Search over share of Se replaced by S for a target density in PdSe2 (Pa-3)

Calculations with PBE in Quantum ESPRESSO serve to locate the share of Se replaced by S at which PdSe2 (Pa-3) reaches a density of 5.64 g/cm³, within 0.09 g/cm³. Runs are possible at 0, 37.5, 50, 87.5 and 100 % only, so the answer has to be one of these settings.

The search begins at 37.5 %, with a result of 6.51 g/cm³. A second run at 0 % is needed, because the value is too high and one point alone does not show the direction. It gives 7.12 g/cm³. From a linear estimate through the last two runs, the target lies near 91 %, so the next run is at 87.5 %, the closest setting available. It gives 5.59 g/cm³. Here the target of 5.64 g/cm³ is met within the tolerance, after three runs in total.